### Finding the share of Sn replaced by Sb that gives SnO (P4/nmm) a chosen lattice parameter c

The aim here is to find the share of Sn replaced by Sb at which the lattice parameter c of SnO (P4/nmm) reaches 4.5892 Å, to within 0.0090 Å. This was done with calculations using vdW-DF-cx in SIESTA. Because the available runs cover just 0, 6.25, 12.5 and 25 %, the question can only be answered to the resolution of these settings.

Starting at 12.5 % gives a value of 4.6523 Å.

As the value is too high and the right direction is not yet known, the next run was at 25 %. It gives 4.5933 Å. Since this is within the tolerance, the search stopped at this point, having taken two runs.